**Finding the share of Ga replaced by Al that gives Ga2PbO4 (Ama2) the wanted mean nearest-neighbour distance**

Problem: at which share of Ga replaced by Al does the mean nearest-neighbour distance of Ga2PbO4 (Ama2) reach 1.847 Å, to within 0.001 Å? We answer this with PBEsol calculations in VASP. Keep in mind that calculations are available only at 0, 25, 50, 75 and 100 %, so the answer has to be one of these settings.

At 0 %, the first calculation yields 1.905 Å. Result of the first run, at an extreme setting: too high. Settings on one side are therefore excluded, and 50 % is run next. It gives 1.852 Å. Not far enough yet. A run further along, at 100 %, yields 1.838 Å. The linear estimate through the last two runs is about 68 %. At 75 %, the nearest setting available, the result is 1.845 Å. We have run out of settings. The results for 50 % and 75 %, two neighbours in the list, bracket the target of 1.847 Å, but each misses it by more than the tolerance allows. The nearer one is 75 % with 1.845 Å. Linear interpolation between the two suggests a value of about 68 % would hit the target.

The table below lists all runs described above, in the order in which they were made.

| share replaced (%) | mean nearest-neighbour distance (Å) |
|---|---|
| 0 | 1.905 |
| 50 | 1.852 |
| 100 | 1.838 |
| 75 | 1.845 |